The question is at which pressure the minimum direct gap of Cs2BaPbCl6 (P4/mmm) equals 2.31 eV, to within 0.03 eV. It is answered by PBE calculations carried out in Quantum ESPRESSO. Runs are available only at the following settings: 0, 2, 4 and 6 GPa.

The first run is made at 2 GPa and gives 2.67 eV. This is above the target. One run does not show in which direction to move, so a second run is made at 4 GPa. It gives 2.48 eV.

The last two results, joined by a straight line, put the target near 5.8 GPa. The run is made at 6 GPa, the closest available setting, and gives 2.30 eV. The tolerance is met. No further runs are made.